Biaxial strain in the (110) plane needed to reach a target volume per atom for Ni5Au3 (I4/mmm)

For Ni5Au3 (I4/mmm), runs with SevenNet-0 in SevenNet 0.13.0 search for the biaxial strain in the (110) plane that brings the volume per atom to 13.701 Å³, within 0.010 Å³. At settings other than -3, -2, -1 and 0 %, no runs can be done.

With −2 % as the starting point, the value is 13.551 Å³. The value so far is too low. Since stretching a crystal usually gives it more volume, the next run moves to 0 %, which gives 13.707 Å³. The target of 13.701 Å³ is met within the tolerance, and the search is complete after two runs.